For 8 crystals of two elements, the question is which one has a shear modulus of 71.3 GPa, give or take 3.0 GPa. The shear modulus of each candidate is calculated in turn with LDA in VASP.

Listed below is the volume per atom of the candidates, as found in earlier calculations.

```
candidate     structure  volume per atom (Å³)
HfO2           P4_2/nmc                 10.52
SnTe          rock salt                 30.49
Na2S       antifluorite                 21.63
K2Te       antifluorite                 41.72
WO2              rutile                 10.83
AlAs          rock salt                 17.80
SnC         zinc blende                 15.63
HfAl3        Cu3Au type                 16.29
```

Among crystals of two elements, a larger volume per atom has mostly gone with a lower shear modulus in earlier results, and the search uses this as a guide.

1. The search begins with WO2, which gives 159.2 GPa.
2. With the result too high, SnTe follows, having a larger volume per atom of 30.49 Å³. It gives 32.6 GPa.
3. Following a straight line through the previous two results, a volume per atom of about 24.48 Å³ should hit the target. The candidate nearest to that is Na2S (21.63 Å³), giving 20.1 GPa.
4. This does not fit the rule of thumb: the result for Na2S is further from the target, showing that volume per atom alone does not settle it. The search continues. Since the value is below the target, a candidate with a smaller volume per atom is chosen: HfAl3, at 16.29 Å³. Its result is 72.4 GPa.

That makes it the crystal sought, and the search stops after four runs.